# Searching films that contain zinc for a target ionisation energy

This search asks which of 14 films that contain zinc reaches an ionisation energy of 6.159 eV, within 0.030 eV. The ionisation energy is computed for a single candidate at each step, with PBE in the unnamed plane-wave code. For each candidate, the band gap is known from earlier calculations and appears below.

```
candidate            crystal structure                    film  band gap (eV)
ZnHg4S5(11-20)                     R3m                   8.3 Å          0.936
Zn2Hg3Te3Se2(11-20)                R3m                   4.5 Å          1.530
MgZnCd2S2O2(110)                  Amm2                   7.0 Å          1.466
Zn3CdS4(11-20)                    P3m1                   5.9 Å          2.346
Zn2SeS(11-20)                     P3m1                   5.9 Å          2.346
ZnBe3Te2S2(11-20)                  R3m                   7.7 Å          2.188
ZnHgO2(11-20)                     P3m1                   6.8 Å          1.188
ZnCd3Te2Se2(11-20)                P3m1                   4.4 Å          2.263
Zn6Cd2TeS7(11-20)                    –  8 Å, Te at the surface          2.236
MgZnO2(11-20)                     P3m1                   8.2 Å          2.100
ZnHg2SeS2(11-20)                  P3m1                   6.2 Å          1.154
Mg2ZnCdO4(010)                    Amm2                  16.0 Å          0.984
ZnSnN2(100)                     Pca2_1                   5.9 Å          0.461
Zn2Hg2TeSe2S(11-20)                R3m                   6.4 Å          1.140
```

In earlier results for films that contain zinc, band gap and ionisation energy mostly rise together: a larger band gap tends to mean a higher ionisation energy.

We start with ZnHg2SeS2(11-20), whose ionisation energy comes out as 5.683 eV. Since the result is below the target, we pick a crystal with a larger band gap, namely ZnBe3Te2S2(11-20) (2.188 eV). It gives 5.515 eV. The result for ZnBe3Te2S2(11-20) moved away from the target, against the rule of thumb, so the band gap is not all that counts. The search goes on. With the result below the target, the next choice is Zn3CdS4(11-20), which has a larger band gap of 2.346 eV. Its result is 6.151 eV. That lies close enough to 6.159 eV, so this is the crystal the search was meant to find.